Target for this search: a change in volume per atom of 1.906 %, within 0.100 %, among 10 point defects in crystals that contain arsenic. Candidates are calculated in turn with PET-OMat-S in UPET 0.3.1. From earlier calculations, distance to the site's neighbours is already known for each candidate:

| candidate | crystal structure | defect | mean distance to neighbours (Å) |
|---|---|---|---|
| GaBAs2 | P-4m2 | 25% Si | 2.4112 |
| AlGa5As6 | P3m1 | Si-doped, cell of 36 atoms | 2.4258 |
| Al4AsP3 | Amm2 | 6.25% Pb | 2.6578 |
| ZrCuSiAs | P4/nmm | P-doped, cell of 32 atoms | 2.5843 |
| AlInAsP | P3m1 | C-doped, cell of 36 atoms | 2.1566 |
| Hf4BiAsP2 | P-6m2 | Y-doped, cell of 32 atoms | 2.6681 |
| Ga2In4As4PN | C222 | 25% S | 2.5752 |
| Ga3SbAs2 | P3m1 | Se-doped, cell of 36 atoms | 2.6024 |
| In4As3P | Pmm2 | 8.33% Te | 2.9287 |
| Nb4AsP3 | Cc | Se-doped, cell of 32 atoms | 2.6304 |

The choice of candidates draws on earlier results for point defects in crystals that contain arsenic, in which those with a larger distance to the site's neighbours mostly show a larger change in volume per atom.

1. A first calculation on Se-doped Ga3SbAs2 yields −0.594 %.
2. Too low. Next is In4As3P with 8.33% Te, whose distance to the site's neighbours of 2.9287 Å is larger, with a result of 1.888 %.

That matches 1.906 % closely enough, so the search stops after two runs.